This exercise finds the biaxial strain in the (001) plane giving BaO (rock salt) a density of 5.77 g/cm³, within 0.02 g/cm³. All runs are optB88-vdW calculations in CP2K. The choice of settings is limited to -2.4, -1.2, 0, +1.2 and +2.4 %.

A first run at +1.2 % returns 5.66 g/cm³. The value so far is too low. Since stretching a crystal usually lowers its density, the next run uses −1.2 %. It gives 5.86 g/cm³. The linear estimate from the last two runs is about −0.1 %. We use the closest setting, 0 %, and get 5.76 g/cm³. The value is close enough to the target, so the search ends after three runs.